**Which of the crystals with the spinel structure meets the elastic constant C11 requirement**

The task is to find which of 8 crystals with the spinel structure has an elastic constant C11 of 281 GPa, within 5 GPa. We calculate the elastic constant C11 one candidate at a time with rigid-ion Morse in LAMMPS.

The following table gives the mean nearest-neighbour distance of the candidates, taken from earlier calculations.

| candidate | mean nearest-neighbour distance (Å) |
|---|---|
| MgAl2O4 | 1.917 |
| Mg2SnO4 | 1.976 |
| Sc2ZnO4 | 2.049 |
| Mg2ZrO4 | 2.040 |
| Al2NiO4 | 1.916 |
| ZnAl2O4 | 1.914 |
| Mg2SiO4 | 1.769 |
| Mn2SiO4 | 1.795 |

The choice draws on earlier results for crystals with the spinel structure: where the mean nearest-neighbour distance is larger, the elastic constant C11 is mostly lower. The search begins with MgAl2O4. Its elastic constant C11 comes out at 268 GPa. That is too low, so the next candidate has a smaller mean nearest-neighbour distance: ZnAl2O4, at 1.914 Å. It gives 293 GPa. That is too high, so the next candidate has a larger mean nearest-neighbour distance: Al2NiO4, at 1.916 Å. It gives 284 GPa. This crystal fits the target of 281 GPa, and the search stops here.